Calculations with PBEsol in the unnamed code determine which biaxial strain in the (001) plane brings the strain normal to the plane of AlPO4 (I-4) to 0.4 %, within 0.1 %. Runs are possible only at the following settings: -2, -1, +1 and +2 %.

The search starts at +1 %, which gives -0.4 %.
So far the result is too low. It is known that a crystal that is stretched in a plane usually gets thinner across it. The next setting is therefore -2 %, and it yields 0.9 %.
By a linear estimate through the last two points, the target lies at about -0.8 %. The next run uses -1 % and yields 0.4 %.
With this result inside the tolerance of the target, the search is complete.